Target strain normal to the plane for GaIn2As2P (Cm) and the biaxial strain in the (001) plane that yields it

The strain normal to the plane of GaIn2As2P (Cm) depends on the biaxial strain in the (001) plane. Which biaxial strain in the (001) plane gives 0.95 %, within 0.20 %? PBEsol calculations in VASP are used to find out. Runs are available only at -2, -1, +1 and +2 %.

The search starts at −2 %. The result is 1.75 %. Current value: too high. It is known that a crystal that is stretched in a plane usually gets thinner across it. That points to −1 %, which gives 0.87 %. This is within the tolerance. The search ends. An interpolation between the runs puts exactly 0.95 % at about −1.09 %.